Which share of Zn replaced by Cd yields a lattice parameter a of 4.4738 Å (within 0.0200 Å) for ZnTe (wurtzite)? We answer with bond-order calculations in LAMMPS. Runs are possible at 0, 16.7, 66.7, 83.3 and 100 %, and at no other setting.

A first run at 100 % returns 4.5850 Å. We start at the end of the available settings, and the value comes out too high. The remaining settings all lie on one side, so we take 66.7 % next and find 4.4639 Å. We accept this result, since it falls within the tolerance around the target 4.4738 Å. The search ends after two runs.